Which of 13 carbon-doped crystals that contain nitrogen has a maximum gap near the Fermi level of 0.484 eV, within 0.060 eV, is examined here with r2SCAN in the unnamed code, the maximum gap near the Fermi level being calculated for one candidate at a time. As a starting point, the distance to the site's neighbours of each candidate, as determined in earlier calculations, is shown below.

| candidate | crystal structure | defect | mean distance to neighbours (Å) |
|---|---|---|---|
| Sc2InN3 | Immm | C-doped, cell of 30 atoms | 2.29 |
| Sc4InN5 | C2/m | C-doped, cell of 30 atoms | 2.29 |
| Al2Ga3InN6 | Cm | C-doped, cell of 36 atoms | 1.98 |
| Sn3N4 | P31c | C-doped, cell of 28 atoms | 2.11 |
| Si2Ge3SnN8 | Pm | C-doped, cell of 28 atoms | 1.89 |
| Si3Ge3N8 | P-6 | C-doped, cell of 42 atoms | 1.85 |
| AlN | zinc blende | C-doped, cell of 54 atoms | 1.95 |
| InAlN2 | Cm | C-doped, cell of 32 atoms | 2.08 |
| Y3AlN4 | R-3m | C-doped, cell of 32 atoms | 2.44 |
| Hf3Ge3N8 | Imm2 | C-doped, cell of 28 atoms | 2.16 |
| YN | P6_3/mmc | C-doped, cell of 48 atoms | 2.43 |
| ScAlGa2In2N6 | Cm | C-doped, cell of 36 atoms | 2.15 |
| ZnSiN2 | R3m | C-doped, cell of 28 atoms | 1.90 |

In earlier results for carbon-doped crystals that contain nitrogen, crystals with a larger distance to the site's neighbours were mostly found to have a smaller maximum gap near the Fermi level, and this was taken into account in choosing the next candidate.

1. Calculation of C-doped ZnSiN2 as the first candidate yields 1.782 eV.
2. The result lies above the target. Accordingly, C-doped Sc2InN3, whose distance to the site's neighbours of 2.29 Å is larger, is calculated next and gives 1.370 eV.
3. To lower the result, a crystal with a larger distance to the site's neighbours is selected: C-doped Y3AlN4 (2.44 Å). Its calculation yields 0.341 eV.
4. The last two results, joined by a straight line, indicate a distance to the site's neighbours of approximately 2.42 Å. The candidate closest to this, C-doped YN (2.43 Å), gives 0.522 eV.

The target of 0.484 eV is reached within the tolerance, and the search was completed after four runs with this crystal.